# Selection of a crystal from crystals of space group P4/mmm by its Debye temperature

Among 14 crystals of space group P4/mmm, a crystal with a Debye temperature of 248.6 K, within 20.0 K, is sought. Calculations with SevenNet-0 in SevenNet are carried out for one candidate after another.

The volume per atom of each candidate, known from earlier calculations, is listed in the following table.

```
candidate  volume per atom (Å³)
K2TaNbO6                  13.23
NaLaZr2O6                 14.40
TiWC2                     10.31
Nb4WMo5                   16.86
ScAlN2                    10.13
Al2CoRh                   12.67
PbBi                      31.96
TaRhIr2                   15.05
LuAl2BiO6                 10.41
MnCoNi6                   11.03
AlCo2Mo                   12.29
AlRu2Mo                   14.28
Al2CuIr                   13.73
ZrTiPb2O6                 13.80
```

In the earlier results for crystals of space group P4/mmm, the Debye temperature was mostly lower for crystals whose volume per atom is larger. This trend guided the order in which candidates were examined.

First, Al2CoRh is calculated, giving a Debye temperature of 392.3 K.

With the result too high, Nb4WMo5 is taken next, as its volume per atom of 16.86 Å³ is larger. It gives 229.2 K.

The target of 248.6 K is matched within the tolerance by this crystal, and the search was closed after two runs.